The question considered here is which share of S replaced by Se brings the mean nearest-neighbour distance of Li2MgSnS4 (Pc) to 2.455 Å, to within 0.003 Å. It is answered by calculations in VASP 6.6.1 with r2SCAN. Runs were possible at 0, 12.5, 50, 75 and 100 % only, and the discussion below is confined to these settings.

The first calculation, at 12.5 %, gives 2.421 Å. The value lies below the target. To establish the direction of the dependence, the calculation is repeated at 75 %, where the result is 2.465 Å.

A linear estimate based on the last two runs places the target near 61 %. The closest setting that can be used is 50 %, and there the result is 2.448 Å. It follows that none of the available settings satisfies the criterion. The target of 2.455 Å lies between the values obtained at 50 % and 75 %, two neighbouring settings, but each deviates by more than the tolerance. The smaller deviation belongs to 50 %, at 2.448 Å. By linear interpolation, the target would be reached at approximately 60 %.